At which strain along [111] under uniaxial stress does the volume per atom of HfNiSn (half-Heusler) reach 18.32 Å³, within 0.02 Å³? We answer this with calculations using PET-MAD-S 1.6 in UPET. Only the settings -4.5, -3, -1.5 and 0 % can be used for the runs, so we have to pick from this list.

Our first run is at -1.5 %. It gives 18.47 Å³. The current result is too high. We can use what we know, namely that stretching a crystal usually gives it more volume, to pick -4.5 % as the next setting. It gives 18.20 Å³. If we draw a straight line through the last two results, it hits the target at about -3.2 %. We run the nearest available setting, -3 %, and get 18.33 Å³. That is close enough to the target of 18.32 Å³, so the search stops here after three runs.